This search looks for the biaxial strain in the (0001) plane that gives Al2O3 (R-3c) a band gap of 6.504 eV, within 0.030 eV. Each run is a calculation with PBEsol in Quantum ESPRESSO 7.5. Runs were possible at a fixed set of values, namely -3, -2, -1 and 0 %.

We start at 0 %. The result is 5.989 eV. Starting at one end of the range gave a value below the target. The search can now only go in one direction. It continues with −1 %. The result there is 6.187 eV. A linear estimate from the last two runs puts the target near −2.6 %. We run at −3 %, the nearest setting. The result is 6.492 eV. This result is close enough to the target of 6.504 eV. The search is over after three runs.

All of the calculations described so far appear below. They are listed in the order they were run.

```
strain (%)  band gap (eV)
0                   5.989
−1                  6.187
−3                  6.492
```